I searched 12 crystals that contain tantalum for a maximum zone-centre phonon frequency without LO shift of 551.5 cm⁻¹, allowing 20.0 cm⁻¹ either way, calculating one candidate at a time with PET-OMat-S in UPET 0.3.1. From earlier calculations I already have the volume per atom of every candidate. They are listed here:

```
candidate,structure,volume per atom (Å³)
Ta3V8W,R3m,14.9
Zr4Ta2CN5,P3m1,12.2
Ta2W3CN4,P3m1,10.7
TaNb2P3,Imm2,16.1
TaIrRuGe,P4mm,15.1
Ta3NbMo4,P4/mmm,16.9
TaAl2,P6_222,16.8
Ta2NbCN2,P-6m2,11.2
HfTaAlN3,P3m1,10.4
Ta3Co3SiGe2,P-6,14.0
Ta3NbNi8,P3m1,12.9
TaVS5,I4mm,32.1
```

I chose candidates using a trend from earlier results for crystals that contain tantalum. Within this group, a larger volume per atom is mostly accompanied by a lower maximum zone-centre phonon frequency without LO shift.

1. For the first candidate, Ta3V8W, I obtained 381.9 cm⁻¹.
2. The value lies below the target, so I went on to HfTaAlN3, whose volume per atom is smaller (10.4 Å³). It gave 641.8 cm⁻¹.
3. Following a straight line through the last two results leads to a volume per atom of about 12.0 Å³. I ran Zr4Ta2CN5, the nearest remaining candidate at 12.2 Å³, and obtained 561.0 cm⁻¹.

With this result within the tolerance, the search is over after three runs, and this is the crystal I was after.